Search among 11 crystals that contain sulfur for an elastic constant C33 of 142 GPa within 4 GPa, calculating one candidate at a time with SevenNet-l3i5 in SevenNet. From earlier calculations, the candidates have the following volumes per atom.

```
candidate  structure  volume per atom (Å³)
SnPbSO2       P4/mmm                17.405
Zn7SeS6          R3m                20.717
BaTiS3          P3m1                23.902
LiSiBS4          I-4                18.588
Li3VTe3S         R3m                29.850
MgHgS2         P-4m2                25.046
VTl2CS         P-6m2                19.092
CdPbSeS          R3m                25.338
Hg7SeS6          R3m                27.607
ZnPbS2          R-3m                21.395
Cd2HgSe2S      I-4m2                28.980
```

Earlier results for crystals that contain sulfur show that those with a larger volume per atom mostly have a lower elastic constant C33. This guides the choice. Beginning with BaTiS3, the result is 41 GPa. The value lies below the target, and a candidate with a smaller volume per atom is taken: SnPbSO2 (17.405 Å³), which gives 141 GPa. It is within tolerance, so this is the crystal sought.